This search concerns Al5InSb6 (Pm). We want its mean nearest-neighbour distance to come to 2.496 Å, within 0.009 Å, by choosing the share of Sb replaced by As. Each setting is calculated with LDA in CP2K. Settings in between cannot be run. The allowed settings are 0, 16.7, 66.7, 83.3 and 100 %.

At 100 %, the first run gives 2.444 Å. The first run was made at an extreme setting. Its result was too low. That leaves only the settings on one side. The next choice is 66.7 %, which gives 2.491 Å. This value is close enough to the target. No further runs are needed.